We want to find the biaxial strain in the (10-10) plane at which the maximum zone-centre phonon frequency without LO shift of MgO (wurtzite) reaches 612.1 cm⁻¹, within 0.4 cm⁻¹. To answer this, we run calculations with rigid-ion Morse in LAMMPS 22 Jul 2025. For this question, the available settings are -2, -1, 0, +1 and +2 %, and we cannot compute any values in between.

We start at 0 % and obtain 611.4 cm⁻¹. The result falls short of the target. To find the direction, we need a second run, and at +2 % it gives 605.8 cm⁻¹. The direction of the last step is wrong, so we go to the other side, to -1 %, where the result is 613.2 cm⁻¹. Settings -1 % and 0 % sit next to each other, and their results enclose 612.1 cm⁻¹. Neither one is close enough, so the search ends without a match. The nearest result comes from 0 % (611.4 cm⁻¹). Interpolating linearly between them gives about -0.4 %.

Here are all the runs described above, listed from first to last:

| strain (%) | max. phonon at Γ, no LO shift (cm⁻¹) |
|---|---|
| 0 | 611.4 |
| 2 | 605.8 |
| -1 | 613.2 |